### Finding the right thickness of a film with (0001) faces for a chosen band gap in SiO2 (P3_221)

We want the thickness of a film with (0001) faces at which SiO2 (P3_221) has a band gap of 4.32 eV, to within 0.01 eV, and we find it with r2SCAN calculations in GPAW. Before these calculations, the structures had been relaxed with PBEsol. Only 5.4, 7.3, 9.1 and 10.9 Å are available as settings for the runs.

The first run, at 10.9 Å, gives 4.44 eV.

The opening run sat at one end of the range of settings, and its value was too high. With only one direction left to explore, we move to 7.3 Å, which produces 4.32 eV. That is within the tolerance, so the search ends here after two runs.